We search for the pressure that brings the volume per atom of TiNbMo2N4 (Cm) to 10.220 Å³, with a tolerance of 0.008 Å³. Each run uses PBE in SIESTA 5.4.2. Only the settings 0, 1.5, 3 and 4.5 GPa are available for runs.

A first run at 0 GPa returns 10.329 Å³.

So far the result is too high. We know that pressure lowers the volume per atom. This points to 3 GPa as the next setting, which gives 10.218 Å³.

The deviation from the target of 10.220 Å³ is within the tolerance, so no further runs are needed.

An interpolation between the runs places exactly 10.220 Å³ at about 2.95 GPa.